**Data for crystals that contain oxygen: locating a given band gap**

Calculations with G0W0@PBEsol in VASP are used to find, among 11 crystals that contain oxygen, one whose band gap is 1.1 eV within 0.2 eV. Candidates are taken one at a time. The structures used had previously been relaxed with rev-vdW-DF2.

The table below gives the known mean atomic mass of each candidate.

| candidate | mean atomic mass (u) |
|---|---|
| ZnGeSn2O4 (Cm) | 55 |
| MoO3 (P2_1/m) | 36 |
| NaPO3 (R3m) | 20 |
| GePbO2 (P4mm) | 78 |
| BaO (rock salt) | 77 |
| CdSn3O4 (Cm) | 67 |
| PbO (Pbcm) | 112 |
| In2Ge2O5 (P-3m1) | 51 |
| LiPO3 (R3m) | 17 |
| AgPO3 (R3m) | 37 |
| Ga2Ge2O5 (P-3m1) | 41 |

In earlier results for crystals that contain oxygen, a smaller band gap was mostly found where the mean atomic mass was higher. This relation, limited to crystals that contain oxygen, is used to select candidates.

Beginning with ZnGeSn2O4, the result is 1.8 eV. Too high, so the search moves to a higher mean atomic mass. CdSn3O4, at 67 u, yields 1.2 eV. Being within the tolerance, this crystal satisfies the search, and no further candidates are examined.